We searched 12 crystals that contain magnesium for one with a band gap of 2.43 eV, within 0.10 eV, computing the band gap of each candidate in turn with PBEsol0 in VASP 6.6.1. The crystal structures had been relaxed beforehand with PBE. Below, each candidate is shown with its known mean atomic mass.

| candidate | structure | mean atomic mass (u) |
|---|---|---|
| MgCdSe2 | P3m1 | 74 |
| MgZn5O6 | P-3m1 | 37 |
| MgCdSeS | P3m1 | 62 |
| MgSnO3 | cubic perovskite | 38 |
| Mg2SiSnO6 | R3 | 29 |
| YMg2VO6 | Cc | 28 |
| Mg2TiSiO6 | R3 | 22 |
| MgTe2 | Pa-3 | 93 |
| Mg2HfSiO6 | R3 | 35 |
| Mg2ScTaO6 | Fm-3m | 37 |
| Mg2VAlO6 | Cc | 22 |
| MgZnO2 | P3m1 | 30 |

Since crystals that contain magnesium with a higher mean atomic mass have mostly shown a smaller band gap in earlier results, the candidates are chosen with this in mind.

1. A first calculation for YMg2VO6 yields a band gap of 4.30 eV.
2. Too high, so a higher mean atomic mass was needed next. MgCdSeS, with a mean atomic mass of 62 u, yields 2.72 eV.
3. A straight line through the last two results puts the target at a mean atomic mass of about 68 u. Of the remaining candidates, MgCdSe2 (74 u) comes nearest, and it gives 2.79 eV.
4. The outcome for MgCdSe2 runs against the rule of thumb, showing that the mean atomic mass does not account for everything. The search continued. Since the result is too high, we chose MgTe2, whose mean atomic mass is higher at 93 u, and obtained 2.50 eV.

That is close enough to the target, 2.43 eV, and the search ends with this crystal after four runs.